Finding the biaxial strain in the (0001) plane at which CaHgSO (P6_3mc) reaches a target density

Question: at which biaxial strain in the (0001) plane does the density of CaHgSO (P6_3mc) reach 6.23 g/cm³, within 0.01 g/cm³? Calculations with LDA in CP2K answer it. Runs are possible only at -1.6, -0.8, 0, +0.8 and +1.6 %.

At 0 %, the first result is 6.32 g/cm³.

Because stretching a crystal usually lowers its density, a value that is too high calls for a step toward +1.6 %. That run yields 6.23 g/cm³.

The value falls within the tolerance. No further run is needed.